Here is the question. Which of these 8 crystals that contain tin has an effective hole mass of 0.528 mₑ, within 0.080 mₑ? We calculate the effective hole mass one candidate at a time, with PBE in the unnamed plane-wave code.

We start from what earlier calculations give us. That is the band gap of every candidate, listed below.

| candidate | structure | band gap (eV) |
|---|---|---|
| TiSi2SnO8 | Cmmm | 1.80 |
| Si4SnC5 | P3m1 | 0.65 |
| Zn4SiGeSn2O12 | R3 | 1.48 |
| Ti2Ge3SnO9 | P4/mmm | 1.40 |
| HfSi4Ge2SnO16 | C2 | 3.74 |
| GeSnO3 | R32 | 0.66 |
| GeSnF4 | C222_1 | 3.64 |
| SiGeSn2O8 | P2/m | 1.17 |

Here is a rule of thumb for crystals that contain tin. When the band gap is larger, the effective hole mass is mostly larger, too. Earlier results support this, and we use it to choose.

We calculate Ti2Ge3SnO9 first and get 1.365 mₑ. The value is above the target. Next comes a crystal with a smaller band gap: Si4SnC5, at 0.65 eV. Its result is 0.604 mₑ. This meets 0.528 mₑ within the tolerance. So the search has found its crystal.